Here I try to find, out of 13 crystals that contain palladium, one whose longitudinal speed of sound is 4.474 km/s within 0.090 km/s. Each candidate is calculated separately with PET-OMat-S in UPET 0.3.1.

I already have the mean atomic mass for every candidate, as listed here.

```
candidate     structure  mean atomic mass (u)
MnFe2PdPt2       P4/mmm                110.53
CoPdGe2          P2_1/c                 77.65
Hf2PdPtSiGe        Pmm2                126.53
FePdSiGe           P2_1                 65.75
Hg2Pd            P4/mmm                169.20
Ni2PdPt             R3m                104.72
CoPdPtW            Pmmm                136.07
PdRh3        Cu3Au type                103.79
PdWS4              Imma                 69.75
Sc2Pd3Ru3C2       P-4m2                 73.64
CoNiPd2            P3m1                 82.62
ZrPdGe2          Pmc2_1                 85.73
Al2PdSi2          P-3m1                 43.31
```

Earlier results for crystals that contain palladium show that those with a higher mean atomic mass mostly have a lower longitudinal speed of sound. I used this to choose among the candidates.

Starting with FePdSiGe, I obtain a longitudinal speed of sound of 4.930 km/s. To bring the value down, I pick ZrPdGe2, with a higher mean atomic mass (85.73 u), and get 4.563 km/s. This is the crystal I was looking for.